Which of 13 crystals of space group P-4m2 reaches a minimum optical phonon frequency of 100.78 cm⁻¹ within 3.00 cm⁻¹? We answer this by calculating each candidate in turn with SevenNet-l3i5 in SevenNet 0.13.0.

Previous calculations supply the bulk modulus for each candidate, listed here.

<table>
<tr><th>candidate</th><th>bulk modulus (GPa)</th></tr>
<tr><td>MnFeCo3Ni3</td><td>196.0</td></tr>
<tr><td>FeCoNi3Pt3</td><td>264.2</td></tr>
<tr><td>Zn2SeS</td><td>64.9</td></tr>
<tr><td>Gd2MnFeSi2</td><td>98.2</td></tr>
<tr><td>GaAlP2</td><td>79.9</td></tr>
<tr><td>In2AsP</td><td>51.1</td></tr>
<tr><td>VCo2MoSi2</td><td>192.1</td></tr>
<tr><td>GaInSb2</td><td>32.5</td></tr>
<tr><td>GeSnC14</td><td>248.5</td></tr>
<tr><td>SiGe3</td><td>72.4</td></tr>
<tr><td>NbCo3Cu3Os</td><td>189.4</td></tr>
<tr><td>MnCoNi3Pd3</td><td>178.1</td></tr>
<tr><td>AlGa3Sb2As2</td><td>51.5</td></tr>
</table>

Earlier work on crystals of space group P-4m2 shows the minimum optical phonon frequency mostly rising together with the bulk modulus, so candidates with a higher bulk modulus are expected to have a higher minimum optical phonon frequency.

The first candidate is GeSnC14, and its minimum optical phonon frequency comes out as 160.27 cm⁻¹. Too high. The next candidate, Gd2MnFeSi2, has a lower bulk modulus (98.2 GPa) and yields 98.50 cm⁻¹. That matches the target of 100.78 cm⁻¹, and the search stops after two runs.